### Finding a crystal with a wanted band gap among crystals that contain nitrogen

There are 11 crystals that contain nitrogen to choose from, and the one wanted has a band gap of 6.86 eV, to within 0.10 eV. Its band gap is found by calculations with PBE0@PBE in GPAW, done for one candidate after another. A separate method, PBE, was used to relax the crystal structures before these calculations were made. The following table gives the mean atomic mass of all candidates, which is known beforehand.

```
candidate    structure  mean atomic mass (u)
Ge2N2O          Cmc2_1                  37.9
Ga3AlN4             Cm                  36.5
SrMg2N2          P-3m1                  32.8
NaLi2C3N3O3         Cm                  13.6
Si5GeN8            I-4                  23.2
GePN3             Amm2                  29.1
Si4GeSnN8           Pm                  29.7
Ga3InN4             Pm                  47.5
YAlGa4N6            Cm                  39.9
AlGa2N3             Cm                  34.7
Y2ZrS2N2         P-6m2                  51.6
```

Earlier results for crystals that contain nitrogen show that those with a higher mean atomic mass mostly have a lower value of the band gap. This was used to guide the choice of candidates.

The search starts with Si4GeSnN8, which gives 4.80 eV. Since the result is below the target, a crystal with a lower mean atomic mass is chosen next. This is NaLi2C3N3O3, whose mean atomic mass is 13.6 u, and it gives 6.83 eV. This is within the tolerance of the target, so this crystal is the one that was looked for.